In this exercise I search 10 crystals that contain tantalum for a formation energy of −0.41 eV/atom, within 0.02 eV/atom, calculating one candidate at a time with PET-OMat-S in UPET 0.3.1.

From earlier calculations I already know the mean nearest-neighbour distance of every candidate:

```
candidate,structure,mean nearest-neighbour distance (Å)
TiTaN2,P4/mmm,2.166
Ta2NbVSi2,P3m1,2.534
TaVSe4,Cmmm,2.505
Ta4NbC5,R-3m,2.233
TaNbCo12Mo2,P-6m2,2.496
TaAs2,C2/m,2.632
TaMo4,Fmmm,2.726
TaNb2W3,C2/m,2.766
TaB2,R-3m,1.959
TaW3Si8,Immm,2.638
```

Among crystals that contain tantalum, earlier results show that a larger mean nearest-neighbour distance mostly comes with a higher formation energy. So I use the mean nearest-neighbour distance to decide which candidate to try.

The first candidate is TaW3Si8, and its formation energy comes out as −0.34 eV/atom. This is too high, so I take a crystal with a smaller mean nearest-neighbour distance next: TaAs2, whose mean nearest-neighbour distance is 2.632 Å. It gives −0.41 eV/atom. This is the crystal I was looking for, so the search ends after two runs.